Among 8 crystals that contain gallium, we look for one with a lattice thermal conductivity at 300 K of 232.72 W/(m K) within 1.00 W/(m K), calculating candidates one at a time with r2SCAN in the unnamed code.

Earlier calculations give the following values of Debye temperature for the candidates.

| candidate | elastic Debye temperature (K) |
|---|---|
| Ga2Ru (Fddd) | 446.24 |
| GaAgTe2 (I-42d) | 186.25 |
| Ga2O3 (R-3c) | 626.95 |
| GaAlAs2 (P3m1) | 369.80 |
| ScGaIn2O6 (P-6m2) | 500.85 |
| Ga2SbP (P-4m2) | 336.12 |
| GaN (wurtzite) | 636.14 |
| GaAgSe2 (I-42d) | 201.47 |

Earlier results for crystals that contain gallium show that those with a higher Debye temperature mostly have a higher lattice thermal conductivity at 300 K, which guides the choice. We start with ScGaIn2O6, whose lattice thermal conductivity at 300 K comes out as 13.20 W/(m K). A higher Debye temperature should raise the result, so GaN (636.14 K) is calculated next, giving 232.13 W/(m K). This crystal matches the target of 232.72 W/(m K) within tolerance and is the one sought, found after two runs.